This search looks for the number of layers that gives LiIO4 (I4_1/a) an electron affinity of 6.41 eV, within 0.04 eV. All runs use PBE+D3(BJ) in VASP 6.6.1. The available settings are 1, 2, 3 and 5 layers, and no others can be run.

The first result, at 5 layers, is 6.85 eV. With the first run at one end of the range and its value too high, the remaining choices all lie on one side. Running 2 layers gives 6.41 eV. That lands within the tolerance, so we are done after two runs.